Searching crystals that contain tellurium for a wanted band gap

To find which of 12 crystals that contain tellurium has a band gap of 0.45 eV, within 0.05 eV, we run PBE+D3(BJ) calculations in GPAW 26.7.0 on one candidate at a time. Before these calculations, the structures had been relaxed with a different method, r2SCAN. Each candidate's mean atomic mass is already available:

| candidate | structure | mean atomic mass (u) |
|---|---|---|
| HgTe | P3_221 | 164 |
| MgHg2Te3 | I-4m2 | 135 |
| MgZnCd2Te4 | Cm | 103 |
| Mg3Zn3Cd2Te8 | Cmm2 | 95 |
| Hg3TeSeS | Imm2 | 140 |
| ZnTe | zinc blende | 96 |
| HgTe | P6_3/mmc | 164 |
| AlAgTe2 | I-42d | 98 |
| Zn4Cd2SnPbTe8 | Pm | 115 |
| MgCd2Te3 | I-4m2 | 105 |
| HgTe | rock salt | 164 |
| In2TeO2 | I4/mmm | 78 |

Earlier results show a rule for crystals that contain tellurium: if the mean atomic mass is higher, the band gap is mostly smaller. The choice follows this rule.

Candidate one is Zn4Cd2SnPbTe8, and its band gap is 0.91 eV. That is too high, so the next crystal should have a higher mean atomic mass: Hg3TeSeS, with 140 u. It gives 0.00 eV. Draw a straight line through the last two results: it reaches the target at a mean atomic mass of about 128 u. Among those left, MgHg2Te3 with 135 u is nearest. Its result is 0.23 eV. The search ends here without a match. From the results so far and the search rule, the crystal we want should have a mean atomic mass between 115 u and 135 u, but none of the untried candidates falls in that range. The closest result was that of MgHg2Te3, at 0.23 eV.